My target is a lattice parameter a of 4.6624 Å for ZrN (rock salt), with a tolerance of 0.0050 Å. I vary the share of N replaced by C and calculate each setting with PBE in SIESTA. I have set up calculations at 0, 25, 50, 75 and 100 % only. Settings between these values are not possible.

I started at 0 %, which gives 4.6054 Å. First run: extreme setting, value too low. Remaining settings lie on one side. Run at 25 % gives 4.6326 Å. From a straight line through the two most recent points, the target should be near 52 %. Running at 50 %, the closest available setting, gives 4.6590 Å. Since this is within the tolerance, no further runs were needed.